## Selection from crystals of space group C2/m on the basis of minimum direct gap

For a set of 12 crystals of space group C2/m, a candidate with a minimum direct gap of 4.4 eV, within 0.2 eV, was sought. The calculations were performed with Quantum ESPRESSO 7.5 and PBE, one candidate at a time.

Earlier calculations provide the mean nearest-neighbour distance for every candidate. These values are given below.

| candidate | mean nearest-neighbour distance (Å) |
|---|---|
| Rb2MoO4 | 2.10 |
| Pb6Te5Se | 3.22 |
| Y4PClO4 | 2.36 |
| Lu4PClO4 | 2.29 |
| HfO2 | 2.01 |
| Ba2TaBiO6 | 2.18 |
| Pb5TeS4 | 2.99 |
| Y2O3 | 2.24 |
| Pb4TeS3 | 3.04 |
| Pb5Te2Se3 | 3.13 |
| Sc2AlInN4 | 2.18 |
| Lu2Si2O7 | 1.74 |

Earlier results for crystals of space group C2/m show that those with a larger mean nearest-neighbour distance mostly have a smaller minimum direct gap. This trend was used to guide the choice of candidates.

A value of 0.5 eV was obtained for the first candidate, Lu4PClO4. The value being below the target, the next candidate was Lu2Si2O7, which has a smaller mean nearest-neighbour distance (1.74 Å). It gave 4.9 eV. Since the value exceeded the target, HfO2, with a larger mean nearest-neighbour distance of 2.01 Å, was calculated next, yielding 5.2 eV. Contrary to expectation, the value obtained for HfO2 lies further from the target, showing that the mean nearest-neighbour distance alone does not govern the outcome. The search was continued. As the value was too high, Ba2TaBiO6 was taken next because of its larger mean nearest-neighbour distance of 2.18 Å. A value of 2.6 eV was obtained. A straight line through the last two results put the target at a mean nearest-neighbour distance of about 2.06 Å. Of the candidates left, Rb2MoO4 came nearest, at 2.10 Å, and gave 4.5 eV. Since this result lies within the tolerance, the search was concluded with this crystal.